### Setting the minimum direct gap of MoO3 (single layer) through the biaxial strain in its plane

At what biaxial strain in its plane does the minimum direct gap of MoO3 (single layer) reach 2.754 eV, to within 0.010 eV? This is answered with a series of TPSS calculations in VASP. These calculations start from structures that had already been relaxed with PBEsol. Runs are possible at 0, +0.5, +1 and +2 % and at no other setting.

The first run, at 0 %, gives 2.635 eV. With the first run at the limit of the range giving too low a value, the remaining settings all lie on one side of it. Of these, +0.5 % is taken next. The result is 2.715 eV. Still short of the target, although the direction was correct. A run further on, at +1 %, returns 2.787 eV. Neither +0.5 % nor +1 % gives a result within the tolerance, although the target of 2.754 eV lies between their values and no setting exists between them. The best available is +1 % with 2.787 eV. By straight-line interpolation, the target would be reached at about +0.77 %.